Target: a volume per atom of 13.73 Å³, within 0.60 Å³, among 10 crystals of space group P-3m1. Calculations run one candidate at a time, with SevenNet-l3i5+D3(BJ) in SevenNet. The table gives the mean atomic mass of each candidate, known in advance.

\begin{tabular}{lr}
\hline
candidate & mean atomic mass (u) \\
\hline
CaMg2As2 & 47.71 \\
CeCuSnH & 80.85 \\
CaMg2Sb2 & 66.44 \\
Sr5Ta2Nb2O15 & 51.07 \\
Ca2Al2Se5 & 58.78 \\
CeCuSiH & 58.19 \\
AlInCu2O4 & 41.61 \\
CaMg2Bi2 & 101.33 \\
ScGa2InO6 & 39.52 \\
Gd2O3 & 72.50 \\
\hline
\end{tabular}

Earlier results for crystals of space group P-3m1 show that those with a higher mean atomic mass mostly have a larger volume per atom. This guides the choice.

A first calculation for CeCuSiH gives 14.88 Å³. Since the value is too high, Sr5Ta2Nb2O15 is tried next for its lower mean atomic mass of 51.07 u. It gives 13.51 Å³. Close enough to 13.73 Å³, so this crystal is the one looked for.